For La3Y3TaNbO14 (P1), the mean nearest-neighbour distance depends on biaxial strain in the (001) plane. The aim is a value of 2.0916 Å, within 0.0010 Å. The calculations are done with PBEsol in VASP 6.6.1. The settings at which a calculation may be performed are restricted to -1.6, -0.8, 0, +0.8 and +1.6 %.

The first result is 2.0976 Å. It comes from the run at 0 %. So far the result was too high. It is known that stretching a crystal usually moves its atoms apart. That pointed to -1.6 % as the next setting. The run gave 2.0848 Å.

The last two runs give a straight line. That line hits the target at roughly -0.75 %. So the next run is at -0.8 %. It yields 2.0917 Å. This is within the tolerance. The search ends here.